The target was a minimum direct gap of 4.583 eV, with a tolerance of 0.100 eV, and the candidates were 15 crystals that contain gallium. Each run used LAK in VASP and covered a single candidate. All crystal structures had been relaxed beforehand with r2SCAN. We already had the mean atomic mass for all candidates, as shown in the table.

| candidate | structure | mean atomic mass (u) |
|---|---|---|
| Al4GaAs5 | I-4 | 55 |
| GaInAs2 | Pmn2_1 | 84 |
| Al2GaBiAs2 | I-4m2 | 80 |
| Ga2Te3 | Imm2 | 104 |
| GaIn2Sb3 | Imm2 | 111 |
| GaIn3Te2Se2 | F222 | 103 |
| AlGaIn3P5 | Imm2 | 60 |
| YAl2Ga3N6 | P-4m2 | 36 |
| Y4AlGaN6 | Cm | 45 |
| GaAlN2 | R3m | 31 |
| Ga2S3 | Imm2 | 47 |
| LiGaSiO4 | C2/m | 24 |
| Al5GaSb3As3 | P3m1 | 66 |
| Y6ScGaN8 | P2/m | 48 |
| GaInTeS | Fmmm | 86 |

Among crystals that contain gallium, earlier results showed that the minimum direct gap was mostly smaller where the mean atomic mass was higher. The search followed this trend. For the first candidate, Ga2S3, the calculation gave 2.478 eV. Since the value was below the target, the search moved to a lower mean atomic mass with LiGaSiO4, at 24 u, which gave 4.634 eV. The value was close enough to 4.583 eV, and the search stopped with this crystal.